On locating a prescribed electron affinity among films with (010) faces

It is asked which of 13 films with (010) faces has an electron affinity of 2.49 eV, within 0.08 eV. The electron affinity is calculated with PBE in VASP for one candidate at a time.

The band gap of each candidate is known from earlier calculations and is listed in the table below.

| candidate | crystal structure | film | band gap (eV) |
|---|---|---|---|
| In2Sb2Te5Se(010) | Cm | 6.4 Å | 0.72 |
| ZrHfO4(010) | Pmmn | 3.6 Å | 3.69 |
| LiAg3Br4(010) | C2/m | 4.1 Å | 2.67 |
| Si4GeSn(010) | Imm2 | 6.1 Å, H-capped | 1.09 |
| Ge3TeSeS(010) | Cm | 6.0 Å | 0.66 |
| ZrO2(010) | P2_1/c | 5.2 Å | 2.15 |
| CsPbBr3(010) | Pnma | 7.0 Å | 3.13 |
| GaAlSb2(010) | Cm | 8.8 Å | 0.75 |
| ZnCdHgTe3(010) | Imm2 | 6.9 Å | 1.14 |
| AlGaInAs3(010) | Cm | 8.3 Å | 1.22 |
| YScAlInN4(010) | Cm | 3.5 Å | 1.54 |
| Zn2Hg3Te4Se(010) | Cm | 9.0 Å | 0.88 |
| CaF2(010) | Pmc2_1 | 12.5 Å | 5.72 |

In earlier results for films with (010) faces, the electron affinity mostly falls as the band gap rises, a larger band gap going with a smaller electron affinity. This trend guides the selection. As the first candidate, ZnCdHgTe3(010) is taken. Its electron affinity comes out as 3.97 eV. A crystal with a larger band gap is needed because the last value is too high. The choice falls on CsPbBr3(010) (band gap 3.13 eV), which gives 3.12 eV. Since the value exceeds the target, a candidate with a larger band gap is chosen, namely ZrHfO4(010) (3.69 eV). The calculation yields 2.53 eV. This crystal meets the target of 2.49 eV within the tolerance and is thus the one that was sought. The search required three runs.